The goal is to find the biaxial strain in the (110) plane that gives K2AgF4 (I4/mmm) a volume per atom of 17.607 Å³, within 0.020 Å³. Calculations with PET-MAD-S 1.6 in UPET are used for this. We were limited to runs at -1.5, -0.75, 0, +0.75 and +1.5 %.

The search begins at 0 %. Here the result is 17.498 Å³.

So far the result is too low. Since stretching a crystal usually gives it more volume, the next setting should be +0.75 %. The run with +0.75 % gives 17.595 Å³.

This value is close enough to 17.607 Å³. No further runs are needed.